Band gap of HfO2 (fluorite) as a function of pressure

Question: at which pressure does the band gap of HfO2 (fluorite) reach 5.69 eV, within 0.01 eV? The answer is obtained from HSE06@PBE calculations in GPAW 26.7.0. The crystal structures were relaxed beforehand with r2SCAN. Calculations are available only at 0, 3, 6 and 9 GPa.

Starting at 0 GPa, the value obtained is 5.60 eV. Run 1 was placed at a boundary setting and returned a value below the target. All remaining candidates lie on one side of it. The next run, at 6 GPa, returned 5.66 eV. The straight line through the previous two results meets the target at roughly 9.0 GPa, so the next run is at 9 GPa, the closest setting available. It gives 5.69 eV. This meets the target within the tolerance. No further runs were made.